The share of Sb replaced by As at which AlGa2InSb4 (Pm) reaches a given formation energy

For AlGa2InSb4 (Pm), the question is which share of Sb replaced by As brings the formation energy to -0.233 eV/atom, within 0.005 eV/atom. Runs with PET-MAD-S 1.6 in UPET 0.3.1 settle it. We are restricted to the settings 0, 25, 50, 75 and 100 %, since these are the only ones for which calculations can be run.

Starting at 75 %, we find -0.387 eV/atom.

Since the value is too low and a single run gives no direction, a further run follows at 100 %. It gives -0.444 eV/atom.

Drawing a straight line through the last two results, we expect the target at about 7 %. The closest setting we can use is 0 %. It gives -0.219 eV/atom.

Between the results at 0 % and 75 % lies the target, so we calculate next at 50 %, which lies between them, and find -0.307 eV/atom.

Since the target falls between the results at 0 % and 50 %, we choose 25 %, which lies between them, and obtain -0.242 eV/atom.

Between the results for 0 % and 25 %, which are neighbours among the available settings, lies the target of -0.233 eV/atom. Neither result falls within the tolerance, so no setting satisfies the search. The nearer is 25 %, giving -0.242 eV/atom, and a straight line between the two results would reach the target at about 15 %.